We want to find the strain along [001] under uniaxial stress that brings the density of states near the Fermi level of HfVO4 (Cmmm) to 0.417 states/eV per atom, give or take 0.007 states/eV per atom, using PBE in SIESTA. Runs can be done at 0, +0.75, +1.5 and +2.25 %, but not at any setting in between or beyond.

A first calculation at 0 % yields 0.500 states/eV per atom.
The first run used the setting at one end of the range, and its value came out too high. That leaves only settings on one side, so the next run uses +1.5 %. It gives 0.433 states/eV per atom.
The change helped, just not enough, so we push on to +2.25 %. The result there is 0.399 states/eV per atom.
The search ends without a match. The neighbouring settings +1.5 % and +2.25 % give results on either side of 0.417 states/eV per atom, and neither falls within the tolerance. Closest is +1.5 %, at 0.433 states/eV per atom. Drawing a straight line between them puts the target at roughly +1.85 %.